## Screening crystals of three elements for a target density

The task is to find which of 14 crystals of three elements has a density of 7.115 g/cm³, within 0.100 g/cm³. The density is calculated for one candidate at a time with LDA in Quantum ESPRESSO.

The mean atomic mass of each candidate is already known and is listed below.

| candidate | mean atomic mass (u) |
|---|---|
| MgCuSb (half-Heusler) | 69.9 |
| V2GaO4 (spinel) | 33.7 |
| Li7TaO6 (R3) | 23.3 |
| Na2Zn3Te4 (P-43m) | 83.6 |
| CuGeP2 (I-42d) | 49.5 |
| ZrHfSe4 (Pmmn) | 97.6 |
| In2CO (P-6m2) | 64.4 |
| Ti2VSi2 (P4/mbm) | 40.6 |
| LiMgSb (half-Heusler) | 51.0 |
| ScGaN2 (P3m1) | 35.7 |
| Al6CoCu (P-6m2) | 35.5 |
| Al2SeS (P-6m2) | 41.2 |
| CsBrF (I4/mmm) | 77.3 |
| Al2CuAg (Heusler) | 56.3 |

Earlier results show that for crystals of three elements the density is mostly higher when the mean atomic mass is higher. The choice of candidates follows this trend.

Al2SeS is calculated first. Its density is 3.073 g/cm³. The result is too low. The next candidate therefore has a higher mean atomic mass: ZrHfSe4, at 97.6 u, which gives 7.167 g/cm³. The result agrees with the target of 7.115 g/cm³ within the tolerance, and this crystal is therefore the one that was sought.